Using VASP with PBE, we search for the biaxial strain in the (10-10) plane at which the volume per atom of Mg2SiSnO6 (R3) equals 10.507 Å³, allowing 0.020 Å³. Runs can be performed at 0, +0.75, +1.5 and +2.25 %, but not at any intermediate setting.

We start at +2.25 %, which gives 10.622 Å³. Because stretching a crystal usually gives it more volume, a value that is too high points toward +0.75 %. That run gives 10.399 Å³. Fitting a straight line to the last two runs gives about +1.48 %. Running at +1.5 %, the nearest setting, yields 10.510 Å³. This meets the target: at +1.5 %, the result is 10.510 Å³, after three runs.